The goal is the biaxial strain in the (100) plane that brings the mean nearest-neighbour distance of GaCuSeS (Cc) to 2.2918 Å, within 0.0020 Å. We calculate with PET-MAD-S 1.6 in UPET. For this question, the data set offers runs at -2.4, -1.2, 0, +1.2 and +2.4 % and nowhere else.

The first run, at 0 %, gives 2.3159 Å.

The value so far is too high. Since stretching a crystal usually moves its atoms apart, the search moves to -2.4 %, which gives 2.2921 Å.

This value falls within the tolerance of the target, so the search ends here after two runs.